Which of 8 crystals that contain indium has a mean nearest-neighbour distance of 2.496 Å, within 0.040 Å? The mean nearest-neighbour distance is calculated for one candidate at a time with PBE in VASP.

As a guide, the mean atomic mass of each candidate, already known, is listed in the following table.

```
candidate          mean atomic mass (u)
ScAlIn2O6 (R3)                    39.76
AlGaIn5N7 (R3m)                   54.92
YScAl2In2N6 (C2)                  41.79
SrIn2SbP (P6_3mc)                 94.00
AlIn3 (P4/mmm)                    92.86
Sc2GaIn2N5 (R3m)                  45.93
InAg9Sb2 (P-6m2)                 110.76
Y2Sc3InSb6 (Cm)                   96.50
```

Among crystals that contain indium, a higher mean atomic mass has mostly gone together with a larger mean nearest-neighbour distance in earlier results. The search uses this as a guide. The first candidate is ScAlIn2O6, with a mean nearest-neighbour distance of 2.005 Å. Since the value is too low, the next crystal should have a higher mean atomic mass. The choice is AlGaIn5N7, at 54.92 u, and it yields 2.071 Å. Because the last result falls short of the target, AlIn3 is taken next for its higher mean atomic mass of 92.86 u. Its result is 3.166 Å. The search ends here without a match. From the results so far and the rule that guided the search, the wanted crystal should have a mean atomic mass between 54.92 u and 92.86 u, but none of the untried candidates falls in that range. The closest result was that of AlGaIn5N7, with 2.071 Å.